### Screening crystals that contain antimony for a set maximum zone-centre phonon frequency without LO shift

We search 11 crystals that contain antimony for a maximum zone-centre phonon frequency without LO shift of 699 cm⁻¹, allowing 20 cm⁻¹ either way. One candidate at a time, the maximum zone-centre phonon frequency without LO shift is calculated with PBEsol in the unnamed plane-wave code. We already know the mean atomic mass of all candidates, as the following table shows.

\begin{tabular}{lrr}
\hline
candidate & structure & mean atomic mass (u) \\
\hline
Al2Ga2SbN3 & Amm2 & 45 \\
AlGaIn2Sb4 & P-4m2 & 102 \\
SbO2 & C2/c & 51 \\
LaCrSbO & P4/nmm & 82 \\
LaIn2SbO6 & R32 & 59 \\
FeNiSb & half-Heusler & 79 \\
Mg3Sb2 & P-3m1 & 63 \\
InAu2SnSb & P3m1 & 150 \\
CuPd2Sb & P3m1 & 100 \\
AlIn2SbAs2 & Cm & 88 \\
GaInSbAs & R3m & 95 \\
\hline
\end{tabular}

Earlier results for crystals that contain antimony show that those with a higher mean atomic mass mostly have a lower maximum zone-centre phonon frequency without LO shift. We use this to guide the choice among the candidates.

The search opens with Mg3Sb2, whose calculated maximum zone-centre phonon frequency without LO shift is 246 cm⁻¹. We are too low, which points to a crystal with a lower mean atomic mass. With 45 u, Al2Ga2SbN3 fits, and it gives 713 cm⁻¹. That makes this crystal the one we wanted, and the search is done.